**Search over biaxial strain in the (001) plane for a given mean nearest-neighbour distance of Sr2TiNbO6 (I4/m)**

This part of the data set records a search for the biaxial strain in the (001) plane that brings the mean nearest-neighbour distance of Sr2TiNbO6 (I4/m) to 2.176 Å, to within 0.002 Å, using calculations with PBE in VASP 6.6.1. Because runs are possible only at 0, +1, +2 and +3 %, any setting outside this list lies beyond what the data set can address.

A first calculation at 0 % returns 2.139 Å. The result up to here was too low. Given that stretching a crystal usually moves its atoms apart, the appropriate next setting was +2 %, and it gave 2.164 Å. From a straight line through the previous two points, the target should lie at about +3.0 %. The run at +3 %, the closest setting available, returns 2.176 Å. The result falls within the tolerance around the target 2.176 Å, which ended the search after three runs.